**Finding the pressure at which Mg3Sb2 (P-3m1) reaches a given density**

I looked for the pressure at which the density of Mg3Sb2 (P-3m1) comes to 4.424 g/cm³, within 0.020 g/cm³, using LDA in GPAW 26.7.0. Runs are possible only at 0, 1, 2 and 3 GPa.

I started at 0 GPa, which gives 4.225 g/cm³. The value so far is too low. Since pressure raises the density, the next run was 2 GPa, which gave 4.389 g/cm³. The last step went the right way but not far enough, so the next run is at 3 GPa, further on. It gives 4.465 g/cm³. The search ends without a setting inside the tolerance. 2 GPa and 3 GPa are neighbours, and 4.424 g/cm³ falls between their results, yet both miss it. 2 GPa comes closest with 4.389 g/cm³. Interpolating linearly between the two gives about 2.5 GPa for 4.424 g/cm³.

The runs above, in the order they were done:

```
pressure (GPa)  density (g/cm³)
0                         4.225
2                         4.389
3                         4.465
```